# Strain along [100] under uniaxial stress required for a specified volume per atom in Mg2Zn3O5 (Imm2)

This memo records a search for the strain along [100] under uniaxial stress at which Mg2Zn3O5 (Imm2) has a volume per atom of 11.884 Å³, within 0.007 Å³, using PBEsol in VASP 6.6.1. The set of permitted settings is -2, -1, 0, +1 and +2 %. Runs outside this set are not possible.

Starting at -2 %, the calculation gives 11.781 Å³. Status: too low. Because stretching a crystal usually gives it more volume, the search moves to 0 %, which yields 11.857 Å³. From a straight line through the two latest results, the target falls at roughly +0.7 %. The closest available setting is +1 %. It yields 11.887 Å³. The target of 11.884 Å³ is met within tolerance, and the search stops here.